The aim of this numerical experiment is to find the strain along a shortest lattice vector under uniaxial stress at which the minimum direct gap of ZrS2 (single layer) reaches 1.627 eV, within 0.010 eV, using PBE calculations in VASP. Runs are available at 0, +1, +2 and +4 % and at no other setting.

At 0 %, the starting point of the search, the result is 1.695 eV.

With the first run placed at the outermost setting and its result above the target, every remaining candidate lies on one side. The next step is +1 %, and it gives 1.629 eV.

At +1 % the result of 1.629 eV satisfies the target of 1.627 eV, and no further runs are needed. In total, two runs were made.